We want to find the strain along [0001] under uniaxial stress at which TaN (P-62m) has a volume per atom of 11.134 Å³, to within 0.007 Å³. The calculations are done with MACE-MPA-0 in MACE. For this question, only the settings -1.6, -0.8, 0, +0.8 and +1.6 % are open to us in the runs.

The first run, at 0 %, gives 11.162 Å³. Known from physics: stretching a crystal usually gives it more volume. With the current value too high, the search moves to -0.8 % and obtains 11.131 Å³. This lies within the tolerance around the target of 11.134 Å³, so the search ends after two runs. For reference, interpolation between the runs gives about -0.723 % for exactly 11.134 Å³.